## A target density among crystals of space group P4/mmm that contain selenium

Among 8 crystals of space group P4/mmm that contain selenium, a crystal with a density of 4.63 g/cm³ within 0.40 g/cm³ is sought. The density is calculated for one candidate at a time, with AM05 in SIESTA 5.4.2. Known values of mean atomic mass for all candidates are given in the following table.

```
candidate  mean atomic mass (u)
Na4SeS                    33.83
LaTiSeO2                  59.55
Pt2SeS                   125.30
Pb2SeS                   131.36
Mg3ZnSe4                  56.77
LiInSe                    66.91
Mg2SeS                    39.91
Pt2SeO                   121.28
```

Among crystals of space group P4/mmm that contain selenium, a higher mean atomic mass has mostly gone with a higher density in earlier results. The choice of candidate is guided by this. The search starts with Na4SeS, which gives 2.24 g/cm³. As the last value lies below the target, LaTiSeO2, with a higher mean atomic mass of 59.55 u, follows. It yields 6.19 g/cm³. By linear estimate, the target corresponds to a mean atomic mass of about 49.39 u. The next candidate is therefore Mg3ZnSe4, whose mean atomic mass is 56.77 u. It gives 4.66 g/cm³. This is the crystal that was looked for. The search is concluded after three runs.